**The pressure at which Ag (fcc) attains a given linear thermal expansion coefficient at 300 K**

For Ag (fcc), the aim is a linear thermal expansion coefficient at 300 K of 12.66 ×10⁻⁶/K, within 0.30 ×10⁻⁶/K, by adjusting the pressure. Each run is calculated with PBEsol in Quantum ESPRESSO 7.5. Calculations are available only at 0, 3, 6 and 9 GPa.

The first run, at 0 GPa, gives 16.48 ×10⁻⁶/K. The first run, at the extreme end of the available settings, gives a value above the target, so only the settings on one side remain. The next is 6 GPa, which gives 12.56 ×10⁻⁶/K. The search thus ends after two runs, the target of 12.66 ×10⁻⁶/K being met within the tolerance. An interpolation between the runs places exactly 12.66 ×10⁻⁶/K at about 5.85 GPa.